## Solution sheet: bulk modulus of crystals of space group R-3m

Goal: a bulk modulus of 303 GPa, within 10 GPa. Candidates: 14 crystals of space group R-3m. Method: PBEsol in VASP, one candidate per run.

Earlier calculations provide the mean nearest-neighbour distance. The table shows it for each candidate.

```
candidate,mean nearest-neighbour distance (Å)
NaYO2,2.336
GaInAs2,2.703
NbMo2B6,1.948
Tl2BrCl,3.197
MgCdSe2,2.759
NaScSe2,2.766
HgPbO2,2.122
Zr3Ge3N8,2.042
RbLaO2,2.576
RbICl2,2.782
NbV2B6,1.933
ZrSi5N8,1.845
K4ZnAs2,2.896
HgCN2,1.532
```

For crystals of space group R-3m, those with a larger mean nearest-neighbour distance mostly have a lower bulk modulus. This guides the choice.

1. We begin with Tl2BrCl and get 22 GPa.
2. This is too low, so we need a smaller mean nearest-neighbour distance. NbV2B6 has 1.933 Å. Its result is 297 GPa.

This is the crystal we were looking for.